Which of 12 crystals that contain hafnium has a volume per atom of 24.5 Å³ within 0.5 Å³? To answer this, candidates were calculated one after another using optB88-vdW as implemented in SIESTA. Known values of mean atomic mass for the candidates are collected in the table below.

```
candidate           mean atomic mass (u)
Hf3Te2Se4 (P3m1)                   123.0
HfSiO4 (Cmmm)                       45.1
Zr2HfMoC2N2 (Pm)                    63.6
Hf3TiN4 (R-3m)                      79.9
Sr2HfSnO6 (P4/mmm)                  56.8
Rb2Hf2O5 (P4/mmm)                   67.5
HfTaC2 (P-6m2)                      95.9
HfMoTe2S2 (P3m1)                    99.0
Sr2HfPbO6 (C2/m)                    65.7
ZrHf2SnO8 (Cm)                      57.9
HfMoS4 (P-6m2)                      67.1
ZrHfTi2O8 (I-4)                     41.1
```

Earlier results for crystals that contain hafnium show that those with a higher mean atomic mass mostly have a larger volume per atom, and this trend was used to guide the choice of candidates.

We began with Sr2HfPbO6, obtaining a volume per atom of 14.7 Å³. The value lies below the target. The next candidate, HfMoTe2S2, has a higher mean atomic mass of 99.0 u and yields 24.4 Å³. This is the crystal sought, identified after two runs.